### Mo (bcc): finding the right isotropic strain for a target pressure

At which isotropic strain does the pressure of Mo (bcc) come to -15 GPa, give or take 1 GPa? We answer this with PBEsol runs in the unnamed code. The available settings are limited to -3, -2.5, -2, -1.5, -1, -0.5, +0.5, +1, +1.5, +2, +2.5 and +3 %, and the answer must be sought among these.

The first run, at +2.5 %, gives -18 GPa. -0.5 % is the next setting to try, since the current value is too low and compressing the lattice raises the pressure. It comes out at 4 GPa. A straight line through the last two runs hits the target at about +2.09 %. The nearest available setting is +2 %, which gives -15 GPa. Good enough. At +2 % the result is -15 GPa, so we stop here after three runs.

The table below collects the runs above, oldest first.

| strain (%) | pressure (GPa) |
|---|---|
| 2.5 | -18 |
| -0.5 | 4 |
| 2 | -15 |